# Finding the strain along [11-20] under uniaxial stress that gives TiZn2 (P6_3/mmc) a chosen volume per atom

Calculations with PBE in VASP 6.6.1 are used to find at which strain along [11-20] under uniaxial stress the volume per atom of TiZn2 (P6_3/mmc) equals 15.157 Å³, within 0.008 Å³. Calculations are available only at -1.5, -1, -0.5 and 0 %.

Starting at 0 %, the result is 15.180 Å³.
So far the value is too high. It is known that stretching a crystal usually gives it more volume, and this points to −1 % as the next setting. The calculation there gives 15.101 Å³.
A linear estimate from the two latest runs gives about −0.29 %. Running at −0.5 %, the closest available setting, yields 15.140 Å³.
No available setting meets the target of 15.157 Å³. Its value lies between the results for the neighbouring settings −0.5 % and 0 %, but both miss the tolerance. The nearest is −0.5 %, at 15.140 Å³, and a linear interpolation places the target at about −0.29 %.